### The volume per atom of crystals that contain sodium and the selection of a candidate

Calculations with PBE+D3(BJ) in CP2K 2026.2 are used, one candidate at a time, to find which of 12 crystals that contain sodium has a volume per atom of 22.597 Å³ to within 0.500 Å³.

For all candidates, the known mean atomic mass is given in the following table.

```
candidate     structure  mean atomic mass (u)
KNa2SbCl6          P4/m                 41.95
KNaCl2             R-3m                 33.25
NaIF2              R-3m                 46.97
Na3Bi             Fm-3m                 69.49
NaBiS2           P4/mmm                 74.02
Na2Te      antifluorite                 57.86
Na3LiCl4          Pm-3m                 27.21
Na3SbS4           I-43m                 39.87
Na3N             P6/mmm                 20.74
NaLaO2             R-3m                 48.47
NaLiCl2          P4/mmm                 25.21
Na2InSn        P6_3/mmc                 69.88
```

As earlier results for crystals that contain sodium show, those with a higher mean atomic mass tend to have a larger volume per atom, which serves as a guide in choosing candidates.

A first calculation for NaLiCl2 yields 19.132 Å³. Next comes Na3SbS4, chosen for its higher mean atomic mass of 39.87 u because the last result was too low, and it yields 22.225 Å³. With this result inside the tolerance, the search among crystals ends after two runs.